The task is to find which of 9 crystals of space group Fm-3m that contain fluorine has a transverse speed of sound of 2.939 km/s, within 0.070 km/s. The transverse speed of sound is calculated one candidate at a time with SevenNet-0 in SevenNet.

What we did know from the start is the mean atomic mass of each crystal:

| candidate | mean atomic mass (u) |
|---|---|
| Cs2SiF6 | 45.3 |
| Na2LiAlF6 | 19.4 |
| Cs2LiLaF6 | 52.6 |
| K2LiAlF6 | 22.6 |
| Ag2SiF6 | 39.8 |
| Cs2ScInF6 | 54.0 |
| Rb2SiF6 | 34.8 |
| K2SiF6 | 24.5 |
| Rb2CdHgF6 | 59.8 |

Among crystals of space group Fm-3m that contain fluorine, a higher mean atomic mass has mostly gone with a lower transverse speed of sound in earlier results. I used that to guide the choice.

I started with Na2LiAlF6, which gives 3.280 km/s. The value is too high. Going to a higher mean atomic mass leads to K2SiF6 at 24.5 u, which gives 1.967 km/s. The last two results, joined by a straight line, reach the target at a mean atomic mass near 20.7 u. K2LiAlF6 is the nearest remaining candidate, at 22.6 u, and comes out at 2.929 km/s. That is close enough to 2.939 km/s, so the search stops with this crystal.